Finding the pressure that gives TaVN2 (P4/mmm) a chosen lattice parameter c

Using PBE in SIESTA 5.4.2, we look for the pressure at which TaVN2 (P4/mmm) has a lattice parameter c of 4.250 Å, give or take 0.002 Å. The workflow can run calculations only at 0, 2.5, 5 and 10 GPa.

Our first setting is 0 GPa. The result is 4.290 Å. The current value is too high. Since pressure usually shortens the lattice parameters, the next setting has to lie on the side that corrects this, which is 2.5 GPa. It gives 4.279 Å. A straight line through the last two runs reaches the target at about 9.1 GPa. The nearest setting available is 10 GPa, which gives 4.251 Å. That is close enough to 4.250 Å to fall within the tolerance, and the search stops after three runs.

For reference, all of the runs are collected here in the order they were carried out.

```
pressure (GPa)	c (Å)
0	4.290
2.5	4.279
10	4.251
```